Strain along [010] under uniaxial stress and the volume per atom of Nb2BiSbCl16 (C2): locating a target value

Exercise: at which strain along [010] under uniaxial stress does the volume per atom of Nb2BiSbCl16 (C2) reach 28.94 Å³, within 0.02 Å³? We answer this with calculations using PBE+D3(BJ) in VASP. Only the following settings can be computed: 0, +1, +2 and +3 %.

At 0 %, the first calculation gives 28.70 Å³. We have a value that is too low. It is known that stretching a crystal usually gives it more volume. This points to +1 % as the next setting. That run gives 28.78 Å³.

The last two runs define a straight line. On it, the target lies at roughly +3.0 %. The closest setting we can use is +3 %, which gives 28.99 Å³. Between +1 % and +3 % the value passes the target. We run at +2 % and get 28.88 Å³. Compare the neighbouring settings +2 % and +3 %. One result lies above 28.94 Å³ and one below. Neither is within the tolerance, so no setting fits. The nearer result belongs to +3 %: 28.99 Å³. A straight line between them meets the target at about +2.5 %.